Picking one of the crystals of space group I-42m by its band gap

Which of these 14 crystals of space group I-42m has a band gap of 2.4 eV, within 0.1 eV? To answer that, the candidates were calculated one at a time with PBEsol in VASP. Earlier calculations give the formation energy for every candidate, listed here:

| candidate | formation energy (eV/atom) |
|---|---|
| Al3InP4 | −0.480 |
| NaInCd2Se4 | −0.652 |
| GaTlCu2S4 | −0.427 |
| Zn2GaCuTe4 | −0.316 |
| CaCu2SiTe4 | −0.351 |
| Zn2GaAgS4 | −0.663 |
| KHf2BiO6 | −2.756 |
| MgCu2SiSe4 | −0.522 |
| Al2GaPN4 | −0.650 |
| BaSrHf2O6 | −3.488 |
| ZrHf2TiSe8 | −1.009 |
| SrZrAl2O6 | −3.146 |
| KTi2BiO6 | −2.498 |
| KZr2BiO6 | −2.666 |

A helpful pattern from earlier work on crystals of space group I-42m is that those with a higher formation energy mostly have a smaller band gap. We can use that to decide which candidate to try.

I started with CaCu2SiTe4, which gives 0.8 eV. This is less than the target, which points toward a lower formation energy. KTi2BiO6, with −2.498 eV/atom, gives 2.1 eV. A linear estimate from the last two runs gives a formation energy of roughly −2.993 eV/atom. The nearest crystal still available is SrZrAl2O6 (−3.146 eV/atom), with a result of 2.8 eV. From a linear estimate based on the last two results, a formation energy of about −2.776 eV/atom is needed. Among the remaining crystals KHf2BiO6, at −2.756 eV/atom, is nearest to that. It gives 2.3 eV. This crystal is the answer, since its result is within the tolerance of the target.